The question here is at which share of As replaced by P the transverse speed of sound of GaAlAs2 (P-4m2) reaches 3.809 km/s, within 0.040 km/s. We answer it with r2SCAN calculations in the unnamed plane-wave code. The list of possible settings is short: 0, 25, 50, 75 and 100 %. Nothing outside that list can be run.

At 25 %, our first calculation comes out at 3.384 km/s. That falls short of the target. Since one run can't show the direction, we also try 75 %, which gives 3.824 km/s. That is within the tolerance of the target, so the search ends here. If we interpolate between the runs, we would hit exactly 3.809 km/s at about 73.3 %.